Picking one of the crystals of three elements to match a transverse speed of sound

The aim is to find, among 12 crystals of three elements, one with a transverse speed of sound of 2.8 km/s (tolerance 0.1 km/s). Each candidate is calculated in turn with RPBE in SIESTA. Earlier calculations give the following volumes per atom for the candidates:

```json
[
  {"candidate": "TaWMo2", "structure": "P2/m", "volume per atom (Å³)": 16.69},
  {"candidate": "Zn2SeS", "structure": "P-4m2", "volume per atom (Å³)": 22.49},
  {"candidate": "HfNbC2", "structure": "P4/mmm", "volume per atom (Å³)": 12.07},
  {"candidate": "TiAlRu2", "structure": "Heusler", "volume per atom (Å³)": 14.39},
  {"candidate": "ZrW2Mo", "structure": "P2/m", "volume per atom (Å³)": 17.48},
  {"candidate": "PdPtBr8", "structure": "Imm2", "volume per atom (Å³)": 30.10},
  {"candidate": "Lu2Mg9Sc", "structure": "P-3m1", "volume per atom (Å³)": 24.68},
  {"candidate": "NiPtRu2", "structure": "P4/mmm", "volume per atom (Å³)": 13.89},
  {"candidate": "In4AsP3", "structure": "P-43m", "volume per atom (Å³)": 28.26},
  {"candidate": "PdPtCl8", "structure": "Imm2", "volume per atom (Å³)": 25.06},
  {"candidate": "CaLiZn2", "structure": "F-43m", "volume per atom (Å³)": 18.96},
  {"candidate": "NaLiHg", "structure": "P-6m2", "volume per atom (Å³)": 23.51}
]
```

Previous results for crystals of three elements say that a larger volume per atom mostly means a lower transverse speed of sound, at least within this group. The search relies on that. The first run, for CaLiZn2, gives 1.9 km/s. That is below target. Next is TiAlRu2, with a smaller volume per atom of 14.39 Å³. Result: 3.4 km/s. Fitting a line through the last two results gives a volume per atom of roughly 16.22 Å³. Of the remaining crystals, TaWMo2 comes closest with 16.69 Å³, and gives 2.8 km/s. That is close enough to 2.8 km/s to be within the tolerance, so this crystal is the one sought.